The target is a volume per atom of 19.15 Å³, within 0.50 Å³. The candidates are 17 crystals of space group Pmn2_1. Each is calculated in turn with rVV10 in the unnamed code. The mean atomic mass is known for all candidates. The table gives it.

```
candidate  mean atomic mass (u)
WTe2                        146
AuHO2                        57
SnO                          67
TiSnSe4                      80
HfPtSi2                     107
TaPtSi2                     108
GeSnSe2                      87
GePbSe2                     109
GeSnO2                       56
SnPbSeS                     109
PbO                         112
Ge2BrN                       60
MoTeSe                      101
GeSnTe2                     112
GeSnS2                       64
Ge2SeS                       64
Pb2SeS                      131
```

The choice rests on earlier results for crystals of space group Pmn2_1. There, a higher mean atomic mass mostly comes with a larger volume per atom.

1. We start with WTe2. The result is 27.04 Å³.
2. This is too high. So a crystal with a lower mean atomic mass comes next. That is HfPtSi2, with a mean atomic mass of 107 u. It gives 15.93 Å³.
3. The result lies below the target. So we move to a higher mean atomic mass. Pb2SeS, with 131 u, gives 28.94 Å³.
4. The value is too high. We choose TaPtSi2, whose mean atomic mass is lower, at 108 u. It returns 15.25 Å³.
5. This is too low. So a crystal with a higher mean atomic mass comes next. That is PbO, with a mean atomic mass of 112 u. It gives 19.50 Å³.

This crystal is the one we were looking for. The search ends.